The task is to find, among 9 crystals that contain indium, one whose maximum zone-centre phonon frequency without LO shift is 751.86 cm⁻¹, within 9.00 cm⁻¹. I calculate candidates one by one with MACE-MPA-0 in MACE 0.3.16.

I start from the known mean atomic mass of the candidates, listed here.

| candidate | structure | mean atomic mass (u) |
|---|---|---|
| AlInBiP | P3m1 | 95 |
| InNiAgAu | F-43m | 120 |
| GaIn4AsP4 | Imm2 | 73 |
| Al3GaIn2N6 | Cm | 39 |
| V2InN | P6_3/mmc | 58 |
| Al3InPd2 | Fmm2 | 68 |
| InAgHg2Se4 | Cm | 117 |
| Ga3In5Pd4 | P-43m | 101 |
| LiInSe2 | P3m1 | 70 |

Among crystals that contain indium, a higher mean atomic mass mostly goes with a lower maximum zone-centre phonon frequency without LO shift, according to earlier results. That guides which candidate I try.

For InNiAgAu, the first candidate, the maximum zone-centre phonon frequency without LO shift comes out at 153.26 cm⁻¹. Since the result lies below the target, I pick Al3GaIn2N6, whose mean atomic mass is lower at 39 u. It gives 745.91 cm⁻¹. That is within the tolerance, so this is the crystal the search was for.